You wanted to know what share of P replaced by As brings the lattice parameter a of Ga3P2N (Cmc2_1) to 11.33 Å, give or take 0.02 Å. I ran PET-OMat-S calculations in UPET 0.3.1 to find out. The set-up only allows runs at 0, 25, 50, 75 and 100 %, so I can't check any intermediate values.

Starting at 0 %, I obtained 11.00 Å. The first run used a setting at one end of the range, and its result was too low. That leaves only the settings on one side, so I tried 50 % next, which gave 11.16 Å. That step went the right way but not far enough, so I went further, to 100 %, which gave 11.33 Å. That falls within the tolerance, so no further runs were needed.